The task is to find, among 12 crystals that contain silicon, one with a shear modulus of 74.22 GPa, give or take 2.00 GPa. Each candidate is calculated in turn with MACE-MPA-0 in MACE 0.3.16.

For each candidate, the formation energy comes from earlier calculations. They are listed below.

```
candidate	structure	formation energy (eV/atom)
Si6GeSnC4	P1	0.22
PdPtIr2Si4	Pm	-0.68
HfSi2PbO8	I-4m2	-2.60
ZrHfSi2S8	I-4m2	-0.97
Si2Ge3Pb	Cm	0.17
ZrTaIr2Si2	Pmn2_1	-0.99
BaZrSi2	Amm2	-0.38
Mg4Si2GeSnN8	P1	-0.86
ScInSi2O7	C2/m	-2.87
Ni4Ir4Si5Ge3	Pm	-0.49
Ni2Pd4Si3	Amm2	-0.64
HfSi2SnO8	I-4	-2.73
```

In earlier results for crystals that contain silicon, those with a higher formation energy mostly had a lower shear modulus. This rule shapes which candidate comes next. First up is ZrTaIr2Si2, with a result of 112.53 GPa. That is too high, so the next candidate should have a higher formation energy. The choice is Si6GeSnC4, whose formation energy is 0.22 eV/atom. It gives 56.36 GPa. A straight line through the last two results puts the target at a formation energy of about -0.16 eV/atom. Of the candidates left, BaZrSi2 comes nearest, at -0.38 eV/atom. It gives 26.95 GPa. Against expectation, the result for BaZrSi2 drifts away from the target. So the formation energy is only part of the picture. The search carries on. Since the result is below the target, we pick Mg4Si2GeSnN8 with its lower formation energy of -0.86 eV/atom. That gives 80.02 GPa. Drawing a straight line through the last two results suggests a formation energy of about -0.81 eV/atom. Next is PdPtIr2Si4, which comes nearest with -0.68 eV/atom. It returns 83.92 GPa. The result for PdPtIr2Si4 moved away from the target, against the rule of thumb. So the formation energy is not all that counts. The search goes on. Since the value is too high, the next choice is Ni4Ir4Si5Ge3, whose formation energy is higher at -0.49 eV/atom. The result is 73.36 GPa. It lies within the tolerance, so this is the crystal that was sought. The search took six runs.